Using VASP with r2SCAN, 12 crystals that contain iron are screened one at a time for a net spin moment per atom of 1.00 μB, within 0.08 μB. From earlier calculations, the density of states near the Fermi level of each candidate is:

```
candidate           DOS within 0.2 eV of the Fermi level (states/eV per atom)
Al2FeCo4Mo (R-3m)                                                        0.32
MnFe4Co3 (Cmmm)                                                          0.44
FeRu2Sn (Heusler)                                                        0.50
FeRuBi2O6 (C2/m)                                                         0.31
GaFeCo2 (Heusler)                                                        0.39
Fe3NiB4 (Imm2)                                                           0.46
Ba2FePbO6 (Fm-3m)                                                        0.13
Sr2NbFeO6 (P4/mmm)                                                       0.14
Fe4AsC2Cl (P-6m2)                                                        0.47
FeMo (P4/nmm)                                                            0.65
Fe3C (R-3c)                                                              0.50
MnFe3Co2 (P-3m1)                                                         0.67
```

Earlier results for crystals that contain iron show that those with a higher density of states near the Fermi level mostly have a larger net spin moment per atom. This guides the choice of candidates.

First up is GaFeCo2, at 1.29 μB. Too high. Moving to a lower density of states near the Fermi level, the next candidate is Al2FeCo4Mo (0.32 states/eV per atom), which gives 1.00 μB. That matches the target of 1.00 μB, and the search ends after two runs.